The task is to find, among 10 crystals of three elements, a crystal with a volume per atom of 15.5 Å³, to within 0.5 Å³. Each candidate is calculated separately with SevenNet-l3i5 in SevenNet. The mean atomic mass of every candidate is already known and is listed below.

| candidate | structure | mean atomic mass (u) |
|---|---|---|
| InCuSe2 | R-3m | 84 |
| ZrTiS4 | P-4m2 | 45 |
| Sc2ZnO4 | R3m | 31 |
| AlInP2 | P-4m2 | 51 |
| LaAgO3 | cubic perovskite | 59 |
| Al2CO | R3m | 20 |
| BaAl2In2 | Imm2 | 84 |
| Zn3SiO5 | R3m | 34 |
| V6InSn | Pm-3 | 67 |
| TiPbN2 | R-3m | 71 |

Earlier results for crystals of three elements show that those with a higher mean atomic mass mostly have a larger volume per atom. This guides the choice of the next candidate.

The first candidate is InCuSe2. Its volume per atom comes out as 20.7 Å³. The value is too high. LaAgO3, with a lower mean atomic mass of 59 u, comes next and gives 13.9 Å³. The last two results, joined by a straight line, point to a mean atomic mass near 65 u. Running V6InSn, whose mean atomic mass of 67 u is the nearest among those left, gives 15.5 Å³. The result matches the target of 15.5 Å³, so this is the crystal sought. The search ends after three runs.